At which share of Ge replaced by C does the lattice parameter a of SiGe2Sn (R3m) reach 4.163 Å? A deviation of 0.040 Å is allowed. The runs use PBE in VASP. The settings at which a calculation may be performed are restricted to 0, 25, 50 and 100 %.

The first run is at 100 %. It gives 3.348 Å. An end setting was tried first, and the value was too low. The remaining settings all lie on one side of it. Next comes 25 %, which gives 3.967 Å. A linear estimate puts the target near 1 %. The nearest setting available is 0 %. There the result is 4.177 Å. This is within the tolerance. The search ends here.